Picking a crystal by minimum direct gap among crystals that contain tin

I wanted one of 12 crystals that contain tin with a minimum direct gap of 4.09 eV, within 0.10 eV. The candidates were calculated one by one with r2SCAN+rVV10 in the unnamed plane-wave code.

From earlier calculations we already know the formation energy of every candidate:

```
candidate             structure  formation energy (eV/atom)
GeSnBi4Te8                 C2/m                     -0.2319
AlSnTe3                   P-31m                     -0.2802
SnSb2O6                      R3                     -1.3739
Sr2GeSnF8                  P4mm                     -3.2989
ZrSnPb2O6                 Fm-3m                     -2.1959
Ge7SnS8                      Cm                     -0.3638
SiSn2PbO8                  Cmmm                     -1.8871
Cd4SiGeSn2O12               R-3                     -1.8029
SnPbO3         cubic perovskite                     -1.6253
Ti2SiSnO8                  Cmm2                     -2.8386
Zr2GeSnO8                   I-4                     -2.8443
Pt2SnS6                   P-3m1                     -0.5390
```

For crystals that contain tin, earlier results suggest that those with a higher formation energy mostly have a smaller minimum direct gap. That helps narrow down which candidate to try.

1. Starting with ZrSnPb2O6, the calculated minimum direct gap is 3.00 eV.
2. The value falls short, so the search moves to a lower formation energy. Sr2GeSnF8, with -3.2989 eV/atom, comes out at 4.08 eV.

This one meets the target of 4.09 eV, so the search ends here after two runs.